The task is to find the biaxial strain in the (0001) plane for which the strain normal to the plane of Zr2Al4C5 (R-3m) equals -0.618 %, allowing 0.060 %. Runs are done with r2SCAN in VASP 6.6.1. We are restricted to -1.5, -0.75, +0.75 and +1.5 %. Any other setting cannot be run.

At -1.5 % the result is 0.618 %. As the value is too high and a crystal that is stretched in a plane usually gets thinner across it, the search moves to -0.75 %. This gives 0.307 %. Drawing a straight line through the last two points puts the target near +1.48 %. The closest setting on offer is +1.5 %. Result: -0.586 %. Inside the tolerance, so search finished. Total: three runs.

For reference, the full list of runs, in the sequence they were done:

| strain (%) | normal strain (%) |
|---|---|
| -1.5 | 0.618 |
| -0.75 | 0.307 |
| 1.5 | -0.586 |